**Screening of crystals that contain tin for a target effective hole mass**

Calculations with LDA in VASP 6.6.1 are performed on one candidate at a time to find which of 14 crystals that contain tin has an effective hole mass of 0.56 mₑ, within 0.05 mₑ. Values of the band gap are available from earlier calculations for all candidates and are collected in the table below.

| candidate | structure | band gap (eV) |
|---|---|---|
| Zn4CdSnO6 | R3 | 1.55 |
| HfGeSn2O8 | P-1 | 2.06 |
| Si7Ge8Sn | F-43m | 0.36 |
| Si7SnC8 | P3m1 | 0.58 |
| Sn3Se2S4 | P3m1 | 0.70 |
| ZrHfNi2Sn2 | R3m | 0.45 |
| Ca4Hf3SnO12 | P-1 | 4.40 |
| Cd4SnSeS4 | I-4m2 | 0.52 |
| SnC | R3m | 0.96 |
| Hf2SiSnO8 | Immm | 2.10 |
| GeSnO3 | Amm2 | 1.44 |
| PtSnS4 | P2/m | 0.55 |
| SnPbBi2O6 | R3 | 2.04 |
| HfGe2SnO8 | P-1 | 2.21 |

Earlier results for crystals that contain tin show that those with a larger band gap mostly have a larger effective hole mass. This trend was used to guide the choice of candidates. For Si7Ge8Sn, the first crystal calculated, the effective hole mass comes out as 0.14 mₑ. The value is too low, and GeSnO3, having a larger band gap of 1.44 eV, is therefore examined. It gives 1.45 mₑ. A linear estimate from the two most recent results suggests a band gap of roughly 0.71 eV. The closest candidate left is Sn3Se2S4, at 0.70 eV, which yields 0.55 mₑ. This crystal is therefore the one that was sought, and the search was concluded after three runs.